The task is to find the biaxial strain in the (010) plane at which Al2InAs2P (Imm2) has an in-plane stress of -1.605 GPa. A deviation of 0.300 GPa is allowed. Each run is a calculation with PBE, done in VASP 6.6.1. The runs can be done at -2.4, -1.2, +1.2 and +2.4 %. No other settings are possible.

The first setting is +2.4 %. The value there is 3.075 GPa. The value so far is too high. We know that more stretching needs more tensile stress. So the next setting is -1.2 %, on the side this points to. It gives -1.651 GPa.

The target of -1.605 GPa is reached within the tolerance. The search ends after two runs. Between the runs, interpolation puts the exact value of -1.605 GPa at about -1.16 %.